At which pressure does the effective electron mass of AlGa2B3N6 (R3) come to 0.44 mₑ, within 0.01 mₑ? This is found out here by a series of calculations with r2SCAN+rVV10, carried out in VASP 6.6.1. For the relaxation of the crystal structures, which was done before these calculations, rev-vdW-DF2 had been used. The choice of settings is limited, since a run can be set up only at 0, 1.5, 3 and 6 GPa.

To begin with, a calculation is made at 0 GPa. It gives 0.55 mₑ. The first run was made at an end of the range, and the value obtained was too high. Only the settings on one side therefore remain, so 3 GPa is tried next. It gives 0.44 mₑ. At 3 GPa, 0.44 mₑ is obtained, which is close enough to 0.44 mₑ. In total, two runs were needed.